Among 14 crystals that contain platinum, we look for one with a product of resistivity and mean free path of 10.09 ×10⁻¹⁶ Ω m² within 0.30 ×10⁻¹⁶ Ω m². The product of resistivity and mean free path is calculated for one candidate at a time with PBEsol in GPAW.

Earlier calculations provide the Fermi velocity for every candidate. The following table collects these values.

| candidate | structure | mean Fermi velocity (×10⁵ m/s) |
|---|---|---|
| LiGa2Pt | Heusler | 10.81 |
| CuPt3 | I4/mmm | 2.60 |
| PtIrWMo | Pmm2 | 5.24 |
| Pt2Si | I4/mmm | 10.58 |
| PtRu | P4/mmm | 4.79 |
| PtRu | WC type | 3.64 |
| LiPt | WC type | 8.60 |
| LiCd2Pt | Heusler | 10.59 |
| AuPt3 | Cu3Au type | 4.03 |
| PtWMo2 | P4/mmm | 6.01 |
| Ta2PtW | P4/mmm | 3.99 |
| Cu2AgPt | P4mm | 8.03 |
| AgPt3 | Cu3Au type | 4.32 |
| PtRh3 | Cu3Au type | 4.10 |

We rely on a trend found in earlier results for crystals that contain platinum. A higher Fermi velocity there mostly comes with a larger product of resistivity and mean free path. This trend informs which candidate to try. The search starts with CuPt3, which gives 7.48 ×10⁻¹⁶ Ω m². This result is too low, so the next candidate should have a higher Fermi velocity. It is PtIrWMo, with a Fermi velocity of 5.24 ×10⁵ m/s, and gives 9.97 ×10⁻¹⁶ Ω m². This crystal meets the target within the tolerance. The search is complete.